We ask at which share of Se replaced by S the mean nearest-neighbour distance of GeSe (single layer) reaches 2.40 Å, within 0.01 Å, and answer this with LDA calculations in GPAW. It should be kept in mind that the calculations were restricted to 0, 25, 50, 75 and 100 %.

The first run, at 25 %, gives 2.46 Å. This is too high, and a single run does not show which way to go, so a second run is made at 0 %. It gives 2.49 Å. From a linear estimate based on the last two runs, the target should lie near 75 %. A run at the nearest available setting, 75 %, gives 2.40 Å. This meets the target of 2.40 Å within the tolerance, which concludes the search after three runs.